## Screening crystals that contain platinum by density of states near the Fermi level

10 crystals that contain platinum are candidates. Target density of states near the Fermi level: 0.37 states/eV per atom, within 0.05 states/eV per atom. Each is calculated in turn with WC in SIESTA.

Known mean atomic mass of the candidates:

| candidate | mean atomic mass (u) |
|---|---|
| MnFePt2 (I-4m2) | 125 |
| CoPt3B4 (Pm) | 86 |
| LaPt2Si2 (P4/nmm) | 117 |
| Ga2Pt (antifluorite) | 112 |
| CuPt (C2) | 129 |
| AuPt3 (Cu3Au type) | 196 |
| Ni2Pt2SiGe (P4mm) | 101 |
| PtSn2 (fluorite) | 144 |
| Pt3Ru (Cu3Au type) | 172 |
| PdPt3 (Cu3Au type) | 173 |

In earlier results for crystals that contain platinum, the density of states near the Fermi level is mostly higher when the mean atomic mass is higher. This is used to pick candidates.

First candidate: LaPt2Si2, density of states near the Fermi level 0.53 states/eV per atom. To bring the result down, Ga2Pt was tried, having a lower mean atomic mass of 112 u. It gives 0.40 states/eV per atom. It is within tolerance, so this is the crystal sought.